Suppose we need the volume per atom of CaAlSiH (P3m1) to be 16.70 Å³, within 0.03 Å³. We find the biaxial strain in the (0001) plane that achieves this by calculating with PBEsol in Quantum ESPRESSO at one setting after another. Keep in mind that the search is limited to the settings -3, -2, -1 and 0 %, because runs can only be carried out at these.

To start, we try −3 %, which gives 16.20 Å³.
The result so far is too low. Since stretching a crystal usually gives it more volume, the next setting should lie on the side that corrects this, so we ran −1 %, which gave 16.55 Å³.
Assuming the result changes linearly through the last two runs, the target lies at about −0.1 %. Using the nearest possible setting, 0 %, we obtain 16.72 Å³.
This result meets the target within the tolerance, so we stopped the search at this point.